Here the target is a mean nearest-neighbour distance of 2.6684 Å for WGe2 (I4/mmm), within 0.0006 Å, and the quantity we vary is the shear strain between [100] and [001]. Calculations are done with PET-MAD-S 1.6 in UPET. Keep in mind that calculations are available only at 0, +1.5, +3 and +4.5 %, so the answer has to be one of these settings.

A first run at 0 % gives 2.6759 Å. Result of the first run, at an extreme setting: too high. Settings on one side are therefore excluded, and +1.5 % is run next. It gives 2.6720 Å. The linear estimate through the last two runs is about +2.9 %. At +3 %, the nearest setting available, the result is 2.6685 Å. This is within the tolerance, so the search stops here.